The question is at which shear strain between [11-20] and [1-100] the mean nearest-neighbour distance of LaScAlBiO6 (R3) reaches 2.0432 Å, within 0.0006 Å. We answer it with PBE calculations in VASP. We can only run the calculation at a fixed set of settings, namely 0, +1.8, +3.6 and +5.4 %.

We start at 0 % and get 2.0514 Å. So the opening run was at the edge of the range, and it gave too high a value. There is no room to go further out, which means every remaining candidate is on one side. We take +3.6 % next and get 2.0430 Å. That is within the tolerance, so the search ends here, after two runs. Interpolating between the runs, we'd hit exactly 2.0432 Å at about +3.51 %.